For KZnF3 (cubic perovskite), the strain along [001] under uniaxial stress is varied until the minimum direct gap equals 6.416 eV within 0.008 eV. All runs use rSCAN in Quantum ESPRESSO. Relaxation of the structures was done earlier, with PBEsol, a different method. No settings other than -2, -1, 0, +1 and +2 % are available for runs.

The first run is made at −2 %. Result: 6.584 eV. An extreme setting was used first and produced a result above the target. Only one side of the range is left to search. 0 % gave 6.514 eV. A straight line through the two latest results meets the target at about +2.8 %. The setting +2 % is taken as nearest and gives 6.419 eV. This is close enough to the target. The search was completed in three runs.